**A crystal with a set effective electron mass among crystals of space group I4_1/amd**

Among 10 crystals of space group I4_1/amd, one with an effective electron mass of 1.50 mₑ, within 0.05 mₑ, is sought. Each candidate gets a separate PBEsol calculation in VASP. For each candidate, the band gap from earlier calculations is as follows:

```
candidate	band gap (eV)
MgMoO4	3.679
LiScO2	3.873
CaLi4N2	1.373
HfZnN2	0.975
CsReS4	0.904
ScSbO4	2.036
YInN2	1.258
NaBiS2	0.775
BaCu2O2	1.293
PaYO4	2.980
```

Within crystals of space group I4_1/amd, earlier results indicate that the effective electron mass is mostly larger where the band gap is larger. This guides which candidate comes next. For NaBiS2, the first candidate, the effective electron mass comes out as 0.14 mₑ. Below the target. Next is MgMoO4, whose band gap is larger at 3.679 eV, giving 1.53 mₑ. This crystal is the one sought, and the search ends.